**Selection of films with (001) faces with a given ionisation energy**

This section looks for an ionisation energy of 5.0 eV, to within 0.2 eV, among 12 films with (001) faces. The ionisation energy of each candidate is computed separately with HSE06 in the unnamed code.

For each candidate, the mean nearest-neighbour distance from earlier calculations is given in the table.

| candidate | crystal structure | film | mean nearest-neighbour distance (Å) |
|---|---|---|---|
| GeN2(001) | Pa-3 | 7.0 Å | 1.6094 |
| Li2O(001) | Pnma | 11.7 Å | 1.8923 |
| SrCoGe2O6(001) | C2/c | 5.3 Å | 1.8209 |
| LaBiO4(001) | C2/c | 10.3 Å | 2.1108 |
| LaAs2(001) | P2_1/c | 5.1 Å | 2.6564 |
| ZnMoO4(001) | P2/c | 7.3 Å | 1.7980 |
| Bi2SO2(001) | Pnnm | 9.5 Å | 2.2614 |
| Sr5TeSe4(001) | I4/m | 9.4 Å | 3.1120 |
| ZnGeO3(001) | Pnma | 7.5 Å | 1.8904 |
| NbGaO4(001) | P2/c | 9.9 Å | 1.8759 |
| Sr3SiO(001) | Pnma | 14.1 Å | 2.6402 |
| SrGeF6(001) | Fm-3m | 12.6 Å | 1.8673 |

Among films with (001) faces, a larger mean nearest-neighbour distance has mostly gone with a lower ionisation energy in earlier results, and the search uses this as a guide. A first calculation for SrGeF6(001) gives 10.4 eV. This lies above the target. With its larger mean nearest-neighbour distance of 3.1120 Å, Sr5TeSe4(001) is calculated next and gives 5.0 eV. This crystal meets the target of 5.0 eV within the tolerance, and the search stops.